**The strain along [110] under uniaxial stress that gives AlRu (CsCl type) a chosen density**

The question here is at which strain along [110] under uniaxial stress the density of AlRu (CsCl type) reaches 7.81 g/cm³, within 0.01 g/cm³. It is answered with PBE calculations in the unnamed plane-wave code. Calculations for this entry are available only at -2.4, -1.2, 0, +1.2 and +2.4 %.

The first run, at 0 %, gives 7.85 g/cm³. So far the result is too high. It is known that stretching a crystal usually lowers its density, so +2.4 % is the natural next step, and it gives 7.75 g/cm³. By a linear estimate from the last two runs, the target should lie near +1.0 %. Using the closest available setting, +1.2 %, gives 7.80 g/cm³. The result lies within the allowed deviation from the target, so the search ends after three runs.